Tuning the band gap of ZnTe (zinc blende) by strain along [111] under uniaxial stress

We looked for the strain along [111] under uniaxial stress at which ZnTe (zinc blende) has a band gap of 0.936 eV, to within 0.004 eV, using LDA in Elk 10.4.9. Structure relaxation had been done in advance, with r2SCAN. The possible settings were 0, +0.5, +1 and +1.5 %, and runs were restricted to these.

A first run was made at 0 % and gave 0.988 eV. After the first run at the end of the range gave too high a value, the only settings left were on one side of it. We ran +0.5 % next. The result was 0.962 eV. A linear estimate from the last two runs gave about +1.00 %. At +1 %, the nearest available setting, the result was 0.935 eV. This was within the tolerance, so the search ended after three runs.